### A search through crystals that contain niobium for a given density of states near the Fermi level

Which of 10 crystals that contain niobium has a density of states near the Fermi level of 0.80 states/eV per atom, within 0.02 states/eV per atom? We calculate the density of states near the Fermi level for one candidate at a time. Each run uses r2SCAN in GPAW 26.7.0.

Previous calculations provide the mean nearest-neighbour distance for all candidates. They are listed in the following table.

| candidate | mean nearest-neighbour distance (Å) |
|---|---|
| TaNbVC3 (P3m1) | 2.170 |
| NbW (P4/nmm) | 2.783 |
| Nb6PtRh (P4/mmm) | 2.745 |
| Ti3NbSi4 (Pmmm) | 2.599 |
| Nb2Al3CuRu4 (Amm2) | 2.591 |
| TiNbC2 (R-3m) | 2.197 |
| TaNbP2 (P-6m2) | 2.539 |
| Nb2PtRu (P4/mmm) | 2.770 |
| TaNb (P4/nmm) | 2.861 |
| HfNbPb2O6 (Fm-3m) | 2.194 |

The choice is guided by earlier results for crystals that contain niobium. In those, the mean nearest-neighbour distance and the density of states near the Fermi level mostly increase together. A larger mean nearest-neighbour distance therefore points to a higher density of states near the Fermi level.

The first candidate is Ti3NbSi4. Its density of states near the Fermi level comes out as 0.55 states/eV per atom. Too low. We move to a larger mean nearest-neighbour distance and choose NbW (2.783 Å). The result is 0.65 states/eV per atom. This is too low. So we pick a crystal with a larger mean nearest-neighbour distance: TaNb, with 2.861 Å. It gives 1.40 states/eV per atom. The search ends here without a match. Based on the results so far and the rule that guided the search, the wanted crystal should have a mean nearest-neighbour distance between 2.783 Å and 2.861 Å. None of the untried candidates has a mean nearest-neighbour distance in that range. The closest result was that of NbW, with 0.65 states/eV per atom. The search took three runs in total.